At which biaxial strain in the (001) plane does the density of W3MoTeSe7 (Pm) reach 8.635 g/cm³, within 0.020 g/cm³? Calculations with PBE+D3(BJ) in the unnamed code answer this. We can run at -3, -1.5, 0, +1.5 and +3 %. No other settings are possible.

We start at -3 %. The result is 9.052 g/cm³. The value so far is too high. We know that stretching a crystal usually lowers its density. This points to -1.5 % as the next setting. It gives 8.903 g/cm³.

A straight line through the two latest points suggests +1.2 %. Running at +1.5 %, as close as the settings allow, gives 8.630 g/cm³. The result lies within the tolerance. No further runs are needed.